**Selection by minimum direct gap among crystals that contain boron**

This section searches 11 crystals that contain boron for one whose minimum direct gap is 1.17 eV, within 0.10 eV. Each candidate is calculated separately with PBE in CP2K. For each candidate, the mean atomic mass is known in advance. The values are:

```
candidate,mean atomic mass (u)
MgSnB2O6 (R-3),26.06
ScBN2 (P3m1),20.95
LaIn2BO6 (R32),47.54
AlB2As3 (I-4m2),45.56
Ga2BAs3 (I-4m2),62.50
AlGaBN3 (C222_1),24.92
Al3BN4 (P3m1),18.47
AgBO2 (I-42d),37.67
AlInBN3 (P3m1),32.44
AlGa2BN4 (Pm),29.16
Ga2InBN4 (Pm),40.14
```

Earlier results for crystals that contain boron show that a higher mean atomic mass mostly goes with a smaller minimum direct gap. This tendency guided the choice of candidates. Starting with Al3BN4, the calculated value is 4.35 eV. This result is too high, so a crystal with a higher mean atomic mass is taken next: LaIn2BO6, with 47.54 u. It gives 1.16 eV. This crystal is therefore the one sought.